Finding a target work function within films with (100) faces

Which of 12 films with (100) faces has a work function of 3.3 eV, within 0.1 eV? Candidates are calculated one by one with LDA in VASP.

Earlier calculations give the mean nearest-neighbour distance of each candidate:

| candidate | crystal structure | film | mean nearest-neighbour distance (Å) |
|---|---|---|---|
| Ag3Sn(100) | Pmmn | 7.1 Å | 2.8760 |
| AlNi2Bi(100) | Pmn2_1 | 5.9 Å | 2.4124 |
| Ce2SiGe(100) | Pmn2_1 | 3.9 Å | 2.6819 |
| Cu3Sn(100) | Pmmn | 8.4 Å | 2.5608 |
| SrAg2Si2(100) | I4/mmm | 6.5 Å | 2.5682 |
| TiSi2(100) | Fddd | 3.6 Å | 2.4301 |
| Rb2PdTe2(100) | Immm | 5.9 Å | 2.9229 |
| CoAuPb4(100) | I422 | 13.8 Å | 2.6888 |
| Co3Ni2Si10(100) | C2/m | 10.8 Å | 2.2581 |
| FeCoNi(100) | C2/m | 17.8 Å | 2.3904 |
| InPt2As(100) | Pmn2_1 | 3.7 Å | 2.5014 |
| NiPtSi2(100) | Pmn2_1 | 6.9 Å | 2.2873 |

Earlier results for films with (100) faces show that a larger mean nearest-neighbour distance mostly goes with a smaller work function. This guides the choice.

1. To begin, AlNi2Bi(100) was calculated. It gives 4.7 eV.
2. Too high. A crystal with a larger mean nearest-neighbour distance comes next: Ag3Sn(100), at 2.8760 Å. It gives 4.8 eV.
3. Mean nearest-neighbour distance pointed one way, but the result for Ag3Sn(100) went the other. The rule of thumb has limits. To bring the value down, the next candidate has a larger mean nearest-neighbour distance: Rb2PdTe2(100) (2.9229 Å). It returns 3.3 eV.

Rb2PdTe2(100) meets the target with 3.3 eV, after three runs.